Out of 14 crystals of four elements, which one has an effective hole mass of 0.410 mₑ within 0.060 mₑ? Candidates are calculated one at a time with PBEsol in VASP 6.6.1 to answer this. The table below lists the minimum direct gap for each candidate, taken from earlier calculations.

```
candidate           minimum direct gap (eV)
Mg2SiSnAs4 (I-4)                       1.02
Li3InH8N4 (I-4)                        1.22
HfSiGe2O8 (P2/m)                       1.85
MgZn3CdSe5 (R3m)                       0.91
BaLaBiH8 (C2)                          1.41
YScAl2O6 (P2_1/c)                      3.25
Al2Ga2As3P (P-4m2)                     1.11
SrAl2SnO6 (I-42m)                      0.89
Al5GaAs5P (Cm)                         1.56
La2ZrZnO6 (R-3)                        3.78
ZrSi2GeO8 (C2/m)                       2.96
Mg2HgTe2S (P3m1)                       0.62
Ba4GeTe4Se (R3m)                       0.73
TiPbSeO2 (P4mm)                        1.18
```

In earlier results for crystals of four elements, those with a larger minimum direct gap have mostly had a larger effective hole mass as well, and this guides the choice here. Starting with Al2Ga2As3P, the calculation gives 0.193 mₑ. As the result lies below the target, the search continues with BaLaBiH8, where the minimum direct gap is larger at 1.41 eV, and obtains 0.393 mₑ. Since this meets the target value 0.410 mₑ, the search is finished.